### Finding the biaxial strain in the (10-10) plane that gives SiGe (P-6m2) the right volume per atom

At what biaxial strain in the (10-10) plane does SiGe (P-6m2) arrive at a volume per atom of 22.88 Å³, give or take 0.02 Å³? The search below answers this with GFN1-xTB calculations in tblite. Because runs can only be performed at -1.5, -1, -0.5 and 0 %, the question comes down to choosing among these settings.

To begin with, a run at 0 % gives 23.18 Å³. So far the result is too high. Physics offers a guide here: stretching a crystal usually gives it more volume. Following that hint, the next run uses -0.5 % and yields 23.03 Å³. A straight line through the last two runs reaches the target at about -1.00 %. The nearest available setting is -1 %, which gives 22.88 Å³. With that, the target of 22.88 Å³ is met within the tolerance, and three runs turned out to be enough.